At which biaxial strain in the (001) plane does Al2InAsP2 (I-4m2) have a mean nearest-neighbour distance of 2.4333 Å, within 0.0020 Å? Calculations with PBEsol in VASP provide the answer. Runs exist for -3, -1.5, 0, +1.5 and +3 % and for no other settings, so the question has to be answered on this grid.

The first run, at +3 %, gives 2.4468 Å.

As stretching a crystal usually moves its atoms apart, and the present value is too high, the search moves towards +1.5 %. With this setting we obtain 2.4346 Å. This result is close enough to the target of 2.4333 Å, and the search stops after two runs.